Which biaxial strain in the (0001) plane gives GeSn2Te3 (P-3m1) a density of 6.67 g/cm³, within 0.01 g/cm³? Runs with MS2 in VASP settle it. You can run the calculation at -2, -1, 0, +1 and +2 %, but at no other setting.

We start at +1 % and obtain 6.53 g/cm³. The current result is too low. Because stretching a crystal usually lowers its density, the step goes to −1 %. It gives 6.67 g/cm³. That meets the target 6.67 g/cm³ within the tolerance. Search complete after two runs.